A target mean nearest-neighbour distance of 2.273 Å, with a tolerance of 0.003 Å, is set for Zr3HfN4 (Cmmm). The required share of N replaced by C is located by calculations with PBE in VASP. Runs are possible only at the following settings: 0, 25, 50, 75 and 100 %.

The first run, at 50 %, gives 2.307 Å. The value lies above the target. To establish the direction, a further run is made at 0 %, which gives 2.273 Å. This is within the tolerance, and the search ends after two runs.